**Strain along [001] under uniaxial stress as a route to a target mean nearest-neighbour distance in Si (I-43m)**

Task: find the strain along [001] under uniaxial stress that gives Si (I-43m) a mean nearest-neighbour distance of 2.3730 Å, within 0.0005 Å. The answer comes from SevenNet-l3i5 calculations done in SevenNet 0.13.0. Only 0, +1.2, +2.4 and +3.6 % are possible as settings for the runs.

The first setting is 0 %, and it gives 2.3626 Å. The current result is too low, and stretching a crystal usually moves its atoms apart. The search therefore continues with +2.4 %, which gives 2.3691 Å. Drawing a straight line through the last two results puts the target near +3.8 %. The next run is at +3.6 %, the nearest setting available, and gives 2.3727 Å. This is within the tolerance, and the search ends after three runs.